### In search of the right biaxial strain in the (001) plane: the strain normal to the plane of ZrHf2NbO8 (Pmm2)

My question here is simple: what biaxial strain in the (001) plane brings the strain normal to the plane of ZrHf2NbO8 (Pmm2) to −0.8 %, give or take 0.1 %? To find out, I ran PET-OMat-S calculations in UPET 0.3.1. The settings available to me were limited to -2, -1, +1 and +2 %.

My first run, at −1 %, gives 0.5 %. So far the value was too high. It is well established that a crystal that is stretched in a plane usually gets thinner across it, so the next setting to try was +1 %, and it gave −0.4 %.

Drawing a straight line through the last two results, I expect the target near +1.9 %. I ran the closest available setting, +2 %, and got −0.8 %. That result lies within the tolerance, so three runs were all it took.